# A search among crystals that contain sulfur for a chosen transverse speed of sound

Calculations in LAMMPS with Stillinger-Weber give the transverse speed of sound of one candidate at a time. The search covers 12 crystals that contain sulfur. The target is 1.97 km/s, within 0.04 km/s. Earlier calculations give the volume per atom of each candidate. The table lists them.

```
candidate	volume per atom (Å³)
Cd5SeS4 (Cm)	25.38
Zn5TeS4 (I-4m2)	21.68
ZnHg2TeS2 (Imm2)	26.00
Zn2Cd4TeS5 (P3m1)	24.51
Cd8Te4Se3S (P3m1)	30.33
Zn3Cd5S8 (Cm)	22.83
Zn5HgS6 (P3m1)	20.62
Zn2CdSe2S (P1)	23.36
Zn4Cd4Te5S3 (P3m1)	27.26
Hg5Te4S (R3m)	31.74
Cd5TeS4 (R3m)	26.46
Cd3HgTe2S2 (P3m1)	29.07
```

The choice is guided by earlier results. In crystals that contain sulfur, a larger volume per atom mostly comes with a lower transverse speed of sound.

1. We start with Zn4Cd4Te5S3. The result is 2.11 km/s.
2. The value is above the target. Next is Cd3HgTe2S2, with a larger volume per atom of 29.07 Å³. It gives 1.96 km/s.

The result matches 1.97 km/s within the tolerance. The search among the crystals stops here.